Using the unnamed code with r2SCAN, we go through 8 crystals that contain vanadium, one at a time, to find a maximum atomic spin moment of 1.716 μB within 0.030 μB. The crystal structures were relaxed beforehand with PBE+D3(BJ).

For each candidate, the density of states near the Fermi level is known from earlier calculations and appears below.

```
candidate,DOS within 0.2 eV of the Fermi level (states/eV per atom)
VMoTeS3 (P3m1),0.3
NbVSnS6 (Cm),0.3
ScVI6 (P-31m),0.7
VSe2 (CdI2 type),0.4
ZrVS4 (P-6m2),0.2
ScVTe2Se2 (P-6m2),0.5
V2Se3S (P3m1),0.2
V2TeSe2S (P3m1),0.3
```

Earlier results give us a hint for crystals that contain vanadium. Those whose density of states near the Fermi level is higher mostly have a maximum atomic spin moment that is larger, so we pick candidates with that in mind.

The first candidate is ZrVS4, with a maximum atomic spin moment of 1.042 μB. That is too low, so the next candidate should have a higher density of states near the Fermi level: ScVTe2Se2, with 0.5 states/eV per atom. It gives 1.358 μB. With the result below the target, the next choice is ScVI6, which has a higher density of states near the Fermi level of 0.7 states/eV per atom. Its result is 2.002 μB. After three runs, the search ends without a match. Judging by the results so far and the rule that guided the search, the crystal we want should have a density of states near the Fermi level between 0.5 states/eV per atom and 0.7 states/eV per atom, but none of the untried candidates falls in that range. The closest result came from ScVI6, at 2.002 μB.